To find the strain along [100] under uniaxial stress at which Ba2RuSnO6 (P4/mmm) attains a density of 6.967 g/cm³, within 0.008 g/cm³, we performed a series of PBE calculations with GPAW 26.7.0. Since runs are possible only at -2, -1, 0, +1 and +2 %, the answer is restricted to these values.

We began at +1 %, where the calculation yields 6.988 g/cm³. It is known that stretching a crystal usually lowers its density. As the current result was too high, this pointed to +2 % as the next setting, and the run there gave 6.950 g/cm³. The search ended without a suitable setting. The results for the neighbouring settings +1 % and +2 % bracket the target of 6.967 g/cm³, but neither lies within the tolerance. The closer of the two is +2 %, at 6.950 g/cm³, and linear interpolation between them places the target at about +1.6 %.